The question here is which of 13 crystals of space group R-3m has a density of 2.77 g/cm³, within 0.40 g/cm³. The density is calculated one candidate at a time with PBE in VASP. For every candidate, the mean atomic mass is already available, as shown below.

```json
[
  {"candidate": "CuAu", "mean atomic mass (u)": 130.3},
  {"candidate": "Ta2Si2O", "mean atomic mass (u)": 86.8},
  {"candidate": "Ga2Se", "mean atomic mass (u)": 72.8},
  {"candidate": "Nb", "mean atomic mass (u)": 92.9},
  {"candidate": "Pd", "mean atomic mass (u)": 106.4},
  {"candidate": "Cs3Ge2S3", "mean atomic mass (u)": 80.0},
  {"candidate": "CaB6", "mean atomic mass (u)": 15.0},
  {"candidate": "Ge2F3", "mean atomic mass (u)": 40.5},
  {"candidate": "WI", "mean atomic mass (u)": 155.4},
  {"candidate": "SiC", "mean atomic mass (u)": 20.0},
  {"candidate": "Sr", "mean atomic mass (u)": 87.6},
  {"candidate": "Cr", "mean atomic mass (u)": 52.0},
  {"candidate": "ZrHfSe3", "mean atomic mass (u)": 101.3}
]
```

For crystals of space group R-3m, previous calculations suggest that a higher mean atomic mass usually goes together with a higher density. The search made use of this trend.

WI is calculated first, with a result of 12.88 g/cm³. The value is too high. The next choice is therefore Ge2F3, which has a lower mean atomic mass of 40.5 u, and its result is 4.17 g/cm³. The last two results give a straight line. The target lies at a mean atomic mass of about 22.0 u. Of the candidates left, SiC is closest (20.0 u). It gives 3.00 g/cm³. With this value inside the tolerance, this crystal is the one that was looked for.